At which biaxial strain in the (0001) plane does the effective hole mass of GaInO3 (P6_3/mmc) reach 1.590 mₑ, within 0.004 mₑ? Calculations with PBE in VASP 6.6.1 answer this. The available settings are limited to -1.6, -0.8, 0, +0.8 and +1.6 %.

First run at +1.6 %: 1.557 mₑ. Run one, at the limit of the range, gave too low a value, which leaves the settings on one side. Of these, 0 % is next and yields 1.601 mₑ. Since the target falls between the results at 0 % and +1.6 %, the next run is at +0.8 %: 1.592 mₑ. This is within the tolerance. The search is complete after three runs. Interpolation between the runs puts exactly 1.590 mₑ at about +0.846 %.